We want to find, among 10 crystals that contain nitrogen, one with a band gap of 0.7 eV (within 0.1 eV). Each candidate is calculated in turn using PW91 in ABINIT. Before these calculations, the structures had been relaxed with a different method, PBEsol.

Each candidate's mean atomic mass is known beforehand and shown below.

| candidate | structure | mean atomic mass (u) |
|---|---|---|
| V2N | P-31m | 38.63 |
| GaAl3N4 | P3m1 | 25.84 |
| YScN2 | P3m1 | 40.47 |
| ScAl2N3 | P3m1 | 23.49 |
| YSc2In3N6 | P3m1 | 50.61 |
| YScAlN3 | Amm2 | 33.81 |
| HfTi2N3 | P-3m1 | 52.71 |
| VPbN2F2 | Pm | 54.03 |
| ScGa2N3 | P3m1 | 37.74 |
| Al2Ga3InN6 | Cm | 38.50 |

In crystals that contain nitrogen, the mean atomic mass and band gap have tended to move in opposite directions in earlier results: a higher mean atomic mass mostly means a smaller band gap. That guides the search.

I started with ScGa2N3, whose band gap comes out as 2.1 eV. Too high, so the next choice is HfTi2N3, whose mean atomic mass is higher at 52.71 u. The result is 0.0 eV. Drawing a straight line through the last two points, the target corresponds to a mean atomic mass near 47.72 u. The nearest remaining crystal is YSc2In3N6 (50.61 u), which gives 1.3 eV. After three runs, the search ends without a match. Going by the results so far and the rule that guided the search, the crystal we want should have a mean atomic mass between 50.61 u and 52.71 u, but none of the candidates left untried falls in that range. The closest result was that of YSc2In3N6, at 1.3 eV.